Among 12 crystals of space group Imm2, one was sought with a density of 9.974 g/cm³, within 0.200 g/cm³. The PET-MAD-S 1.6 calculations, run in UPET, took one candidate at a time.

For each candidate, the mean atomic mass was known beforehand:

```
candidate    mean atomic mass (u)
ZnAg3                        97.2
ZrSi4C5                      26.4
Ga5As4P                      67.9
Ga2InAs3                     79.8
TaNbAs2                     105.9
Sc2GeTe2S2                   68.8
Tl2MoB2                     105.3
SrGa2In2                     91.3
Cu2GeSe3                     72.8
Li3SnC2                      27.3
AlGaInAs3                    72.7
Al2Ga3Sb3N2                  65.6
```

For crystals of space group Imm2, earlier results suggested that a higher mean atomic mass usually meant a higher density, so the search followed that lead.

First came Sc2GeTe2S2, and its density turned out to be 4.528 g/cm³.

The value was too low, pointing to a higher mean atomic mass. The next candidate, TaNbAs2 with 105.9 u, gave 10.071 g/cm³.

This crystal met the target, and the search ended there.